The task is to find the thickness of a film with (110) faces at which TiFe (CsCl type) has a mean nearest-neighbour distance of 2.445 Å, to within 0.004 Å. Each run uses MACE-MPA-0 in MACE. Runs can only be done at 4.1, 8.2, 12.4 and 16.5 Å. Nothing in between is available.

The first run, at 16.5 Å, gives 2.523 Å. With the first run at an extreme setting giving too high a value, there was only one way to go, and 12.4 Å was run next, giving 2.512 Å.

The target is still ahead in the same direction. At 8.2 Å, the result is 2.496 Å. The last step went the right way but not far enough, so the next run is at 4.1 Å. It gives 2.443 Å. This meets the tolerance, which ends the search after four runs.